Among 12 crystals of space group I4/mmm, one is sought whose Fermi velocity equals 1.8 ×10⁵ m/s to within 0.4 ×10⁵ m/s. Calculations with rev-vdW-DF2 in VASP are made for a single candidate at a time.

Earlier calculations give the following values of volume per atom for the candidates.

| candidate | volume per atom (Å³) |
|---|---|
| AuF | 15.889 |
| HfSi2 | 16.064 |
| TiAl3 | 15.776 |
| WGe2 | 15.254 |
| Cd2Pd | 18.465 |
| HfH2 | 8.595 |
| Br | 28.334 |
| CaSi2 | 23.005 |
| WP2 | 13.778 |
| I | 37.918 |
| TiH2 | 7.103 |
| CuF | 11.923 |

Among crystals of space group I4/mmm, a larger volume per atom has mostly gone with a higher Fermi velocity in earlier results. This trend is used to choose which candidate to try.

Starting with CaSi2 gives a Fermi velocity of 6.5 ×10⁵ m/s. The result lies above the target. The next choice, CuF, has a smaller volume per atom of 11.923 Å³ and gives 1.8 ×10⁵ m/s. At 1.8 ×10⁵ m/s, CuF satisfies the target of 1.8 ×10⁵ m/s, so the search is complete after two runs.